**Selecting a crystal from crystals that contain selenium by its maximum zone-centre phonon frequency without LO shift**

This search looks among 15 crystals that contain selenium for one whose maximum zone-centre phonon frequency without LO shift is 408 cm⁻¹ within 10 cm⁻¹, calculating candidates one by one with rev-vdW-DF2 in CP2K 2026.2. The volume per atom of each candidate is known from earlier calculations and is listed in the following table.

\begin{tabular}{lrr}
\hline
candidate & structure & volume per atom (Å³) \\
\hline
Pb2SeS & R-3m & 29.1 \\
WSeS & P6\_3mc & 19.4 \\
SnSe & Cmcm & 28.2 \\
WMoSe4 & P-6m2 & 20.9 \\
Hf2Se3S & P3m1 & 24.0 \\
CaSe & rock salt & 25.9 \\
Sn5Te4Se & I4/mmm & 32.6 \\
WMoSe2S2 & P3m1 & 19.3 \\
PtSnSe2S2 & P-3m1 & 22.4 \\
ZnPb3Se3S & R3m & 32.6 \\
Sc2Te2Se & R-3m & 27.6 \\
HfTaSe4 & P-6m2 & 23.2 \\
GeSeS & P3m1 & 21.7 \\
PtSe2 & CdI2 type & 20.9 \\
BaSe & rock salt & 36.4 \\
\hline
\end{tabular}

Previous results for crystals that contain selenium suggest that their maximum zone-centre phonon frequency without LO shift mostly falls as the volume per atom rises, being lower where the volume per atom is larger. This relation guided which candidates were tried. For the first candidate, PtSnSe2S2, the calculation gives 312 cm⁻¹. The value falls short of the target, so the next candidate has a smaller volume per atom. This is WSeS, with 19.4 Å³, and it gives 410 cm⁻¹. Its value matches the target of 408 cm⁻¹ within the tolerance, so this crystal is the one the search was looking for.